Among 13 crystals of three elements, a crystal with a minimum direct gap of 2.804 eV, within 0.100 eV, is sought. Calculations with PBEsol in GPAW 26.7.0 with local orbitals are carried out for one candidate after another. Relaxation of the crystal structures had been carried out with r2SCAN in advance. Known values of the mean atomic mass for the candidates are given in the following table.

| candidate | mean atomic mass (u) |
|---|---|
| TlPbBr3 (I4/mcm) | 130 |
| Na2ZnBr4 (Pnma) | 62 |
| Cs2ZrI6 (Fm-3m) | 124 |
| Mg2ZnO3 (P-6m2) | 27 |
| Sn4Se5S3 (Cm) | 80 |
| K2PtCl4 (P4/mmm) | 59 |
| Pb8TeSe7 (C2/m) | 146 |
| TlPbBr3 (R-3c) | 130 |
| RbInTe2 (I4/mcm) | 114 |
| CdPbS2 (P3m1) | 96 |
| ScTaO4 (I-4m2) | 48 |
| TlPbBr3 (cubic perovskite) | 130 |
| BeSiN2 (Pca2_1) | 16 |

Earlier results for crystals of three elements show that those with a higher mean atomic mass mostly have a smaller minimum direct gap. This was used to guide the choice of candidates.

The first candidate is Sn4Se5S3, and its minimum direct gap comes out as 0.419 eV. Since the value is too low, a candidate with a lower mean atomic mass is chosen. BeSiN2 (16 u) gives 4.874 eV. A straight line through the last two results puts the target at a mean atomic mass of about 46 u. Of the remaining candidates, ScTaO4 comes closest (48 u), and it gives 2.754 eV. The target 2.804 eV is thereby met, so this crystal was taken as the one looked for.